Finding a desired mean nearest-neighbour distance among crystals of two elements

Target: a mean nearest-neighbour distance of 1.013 Å, within 0.030 Å. Candidates: 15 crystals of two elements. Method: SevenNet-l3i5+D3(BJ) in SevenNet, one candidate per run.

The mean atomic mass is known for every candidate. It is listed below.

| candidate | structure | mean atomic mass (u) |
|---|---|---|
| GeC | P3m1 | 42.3 |
| Nb3Br8 | R-3m | 83.5 |
| Ga2O3 | R3m | 37.5 |
| TiO2 | R32 | 26.6 |
| GaS | P6_3/mmc | 50.9 |
| SnS2 | I-42d | 60.9 |
| SiC | P3m1 | 20.0 |
| HO | P4_12_12 | 8.5 |
| SnCl4 | P2/c | 52.1 |
| Al2O3 | Pbcn | 20.4 |
| SnSe2 | C222_1 | 92.2 |
| ZnF2 | P4_2/mnm | 34.5 |
| PBr3 | P6_3 | 67.7 |
| Rb2S3 | Cmc2_1 | 53.4 |
| CaF2 | Pnma | 26.0 |

This trend holds for crystals of two elements in earlier results: a higher mean atomic mass mostly means a larger mean nearest-neighbour distance. It guides the next choice.

A first calculation, for SiC, gives 1.881 Å. Too high, so a crystal with a lower mean atomic mass is tried: HO, at 8.5 u, which gives 1.007 Å. This is the crystal sought. In total, two runs were made.